**Crystals that contain cobalt screened for a target formation energy**

This search covers 11 crystals that contain cobalt. The goal is a formation energy of -0.23 eV/atom, within 0.03 eV/atom. Candidates are calculated one at a time with PBE in GPAW 26.7.0.

The table below lists the candidates with their known mean atomic mass.

| candidate | structure | mean atomic mass (u) |
|---|---|---|
| LaYCo4P4 | C2/m | 58.74 |
| CoPt | R-3m | 127.01 |
| AlFe2Co4Ge | P4/nmm | 55.88 |
| TiAl2Co2W | P-4m2 | 67.26 |
| FeCo3Ni3Pt | P4mm | 75.48 |
| TaCo6Mo | P4/mmm | 78.81 |
| Co3IrSi4 | Pm | 60.17 |
| Fe3CoNi2B6 | Amm2 | 34.06 |
| ScCo3P2 | P6/mmm | 47.28 |
| Al6CoAu | P-6m2 | 52.22 |
| Al3Co2Ag | Cm | 51.11 |

We know something about crystals that contain cobalt from earlier results. Their mean atomic mass and formation energy mostly rise together. So a candidate with a higher mean atomic mass likely has a higher formation energy.

Al6CoAu is calculated first. Its formation energy is -0.15 eV/atom.

Too high. We move to a lower mean atomic mass and choose ScCo3P2 (47.28 u). The result is -0.76 eV/atom.

The last result is too low. We therefore try Al3Co2Ag, whose mean atomic mass of 51.11 u is higher. This gives -0.21 eV/atom.

The result is close enough to the target. This crystal is the answer.